## Tuning the minimum direct gap of ZnF2 (rutile) by pressure

Question: at which pressure does the minimum direct gap of ZnF2 (rutile) reach 3.382 eV, within 0.005 eV? Calculations with PBEsol in GPAW are used to answer it. Runs are available only at 0, 4, 8 and 16 GPa.

A first calculation at 8 GPa returns 3.421 eV. That is too high, and one run does not show which way to go. A second run at 16 GPa gives 3.481 eV. From the last two points, a linear estimate places the target at about 2.8 GPa. The run at 4 GPa, the closest setting, returns 3.397 eV. The next setting comes from a straight line through the last two runs, which hits the target at roughly 1.9 GPa. Nearest available is 0 GPa, with 3.383 eV. The result meets the target (3.382 eV) within tolerance. Search complete.